# Finding a target elastic constant C11 among crystals of space group P3m1

We now ask which of 12 crystals of space group P3m1 has an elastic constant C11 of 326 GPa, within 20 GPa. The elastic constant C11 is calculated with MACE-MPA-0 in MACE, one candidate at a time. Earlier calculations provide the mean nearest-neighbour distance of every candidate, which we collect here.

| candidate | mean nearest-neighbour distance (Å) |
|---|---|
| CoNiRu2 | 2.534 |
| MgZn2GeO4 | 2.009 |
| Hf2TiC2N | 2.236 |
| AlIn2As2P | 2.535 |
| Hg2TeSe | 2.763 |
| ZrTiMo2N4 | 2.175 |
| Ti2NbCN2 | 2.130 |
| Hg3TeSeS | 2.696 |
| In6Sb2P3N | 2.533 |
| HfMo2SiC2 | 2.239 |
| La2YScO6 | 2.299 |
| TaCo3Ru2 | 2.531 |

Among crystals of space group P3m1, a larger mean nearest-neighbour distance has mostly gone together with a lower elastic constant C11 in earlier results. This helps us decide which candidate to try next.

For In6Sb2P3N, the first crystal we calculate, the elastic constant C11 is 76 GPa. The result is below the target. We therefore choose a candidate with a smaller mean nearest-neighbour distance, namely Hf2TiC2N at 2.236 Å, and obtain 526 GPa. A linear estimate gives a mean nearest-neighbour distance of about 2.368 Å. Among the remaining candidates, La2YScO6 comes closest at 2.299 Å. It gives 141 GPa. From a linear estimate based on the last two runs, the target should lie at a mean nearest-neighbour distance near 2.269 Å. The closest candidate left is HfMo2SiC2, with 2.239 Å. Its result is 330 GPa. This crystal is the one we were looking for, so the search ends here.